To find a crystal with an electronic permittivity of 3.8, within 0.1, among 12 crystals that contain germanium, we calculate the electronic permittivity of the candidates one by one, with PBE in VASP 6.6.1.

The following table lists the minimum direct gap for each candidate, taken from earlier calculations.

| candidate | structure | minimum direct gap (eV) |
|---|---|---|
| MgZnSiGeO6 | R3 | 3.439 |
| GeO2 | C222_1 | 3.264 |
| Zr3GeO8 | C2/m | 2.151 |
| Si2GeN4 | I-42d | 3.233 |
| Ti3GeO8 | Immm | 1.380 |
| GeSnSe4 | I-4 | 1.403 |
| GeSnN2 | R3m | 1.509 |
| SiGe3O8 | C2/m | 1.887 |
| SiGe2SnO8 | P2 | 1.837 |
| ZrHfGeO6 | P3m1 | 2.254 |
| SiGeO4 | Pnc2 | 2.931 |
| Si2GeC3 | P6_3mc | 3.229 |

Among crystals that contain germanium, a larger minimum direct gap has mostly gone with a lower electronic permittivity in earlier results. We use this to decide which candidate to try. Our first choice is GeSnSe4. The result is 7.0. That is too high, so we turn to a crystal with a larger minimum direct gap: Si2GeC3, whose minimum direct gap is 3.229 eV. It gives 7.4. The result for Si2GeC3 moved away from the target, against the rule of thumb, so the minimum direct gap is not all that counts. We continue with the search. Since the value is too high, we pick a candidate with a larger minimum direct gap. That is MgZnSiGeO6, at 3.439 eV, which yields 3.8. At 3.8, MgZnSiGeO6 lies within the tolerance, so the search ends after three runs.